**A search over the biaxial strain in the (001) plane for a desired maximum zone-centre phonon frequency without LO shift in TiSi2C3 (I-4m2)**

For TiSi2C3 (I-4m2), the biaxial strain in the (001) plane is to be found at which the maximum zone-centre phonon frequency without LO shift equals 827.1 cm⁻¹ within 3.0 cm⁻¹. To this end, a series of calculations is performed in VASP 6.6.1 with PBE. Runs were possible at -2, -1, 0, +1 and +2 % only, and the discussion below is confined to these settings.

At 0 %, the initial calculation yields a value of 807.8 cm⁻¹. Because the value is too low and one run does not show which way to move, a second setting, +2 %, is tried. The result there is 780.5 cm⁻¹.

A linear estimate based on the last two runs places the target near −1.4 %. The closest setting that can be used is −1 %, and there the result is 821.4 cm⁻¹. The previous step brought the value closer to the target without reaching it. Continuing in the same direction, a run at −2 % yields 835.6 cm⁻¹. No available setting reproduces the target of 827.1 cm⁻¹ within the tolerance. The target lies between the results for the neighbouring settings −2 % and −1 %, yet neither is sufficiently close. The nearer of the two is −1 %, with 821.4 cm⁻¹, and a linear interpolation between the two results reaches the target at approximately −1.4 %.